## A target effective electron mass sought within crystals that contain arsenic

From a set of 9 crystals that contain arsenic, a crystal with an effective electron mass of 0.162 mₑ (tolerance 0.010 mₑ) is sought. The calculations are carried out with PBEsol in CP2K 2026.2, for one candidate at a time. The calculations start from structures that had already been relaxed at the PBE level.

Earlier calculations provide the band gap for every candidate, as given in the following table.

```json
[
  {"candidate": "Al2AsP", "structure": "P2_13", "band gap (eV)": 0.64},
  {"candidate": "Al5Sb4As", "structure": "Imm2", "band gap (eV)": 0.85},
  {"candidate": "Al4SbAs3", "structure": "Cm", "band gap (eV)": 0.91},
  {"candidate": "Al5GaAs5P", "structure": "Pm", "band gap (eV)": 1.17},
  {"candidate": "Al6GaAs7", "structure": "R3m", "band gap (eV)": 1.07},
  {"candidate": "K4Na2Al2AsP3", "structure": "Cm", "band gap (eV)": 1.25},
  {"candidate": "Al5GaAsP5", "structure": "Pmm2", "band gap (eV)": 1.32},
  {"candidate": "NbAsO4", "structure": "Pnna", "band gap (eV)": 2.34},
  {"candidate": "Al2AsP", "structure": "C2", "band gap (eV)": 1.37}
]
```

For crystals that contain arsenic, previous results show a tendency for the effective electron mass to be larger where the band gap is larger. This is used to guide the search.

For the first candidate, Al2AsP (C2), the calculation yields 0.333 mₑ. That is too high, so the next candidate has a smaller band gap: Al6GaAs7, at 1.07 eV. It gives 0.087 mₑ. Linear estimation from the two latest results points to a band gap near 1.16 eV. The remaining candidate closest to this is Al5GaAs5P (1.17 eV), for which the result is 0.307 mₑ. The search ends here without a match. Judging by the results obtained so far and by the rule that guided the search, the crystal sought should have a band gap between 1.07 eV and 1.17 eV, yet none of the candidates not yet computed falls within that interval. The closest value found was that of Al6GaAs7, at 0.087 mₑ.